Let's find which biaxial strain in the (0001) plane brings the mean nearest-neighbour distance of NaInSe2 (R-3m) to 2.843 Å, within 0.002 Å. The calculations use PET-MAD-S 1.6+D3(BJ) in UPET 0.3.1. The set of possible runs is limited to 0, +1.2, +2.4 and +3.6 %.

Our first setting is 0 %, and it gives 2.815 Å. The current value is too low. It is known that stretching a crystal usually moves its atoms apart. Following that, the next setting is +2.4 %, with a result of 2.842 Å. That meets the target: at +2.4 % we get 2.842 Å, after two runs in total.